For Ba4Nb2AlFeO12 (Amm2), we seek the strain along [010] under uniaxial stress that yields a mean nearest-neighbour distance of 2.1281 Å to within 0.0005 Å, by means of PBE calculations in GPAW 26.7.0. The settings considered here are limited to 0, +1.5, +3 and +4.5 %.

An initial run at +1.5 % yields 2.1270 Å.
The present value is too low. Because stretching a crystal usually moves its atoms apart, the appropriate next setting is +4.5 %, and this yields 2.1402 Å.
As the target is enclosed by the runs at +1.5 % and +4.5 %, we proceed to +3 %, between them, and obtain 2.1295 Å.
The target of 2.1281 Å is bracketed by the neighbouring settings +1.5 % and +3 %, but both results lie outside the tolerance. The best available setting is +1.5 %, which gives 2.1270 Å, and a straight-line interpolation puts the target at approximately +2.2 %.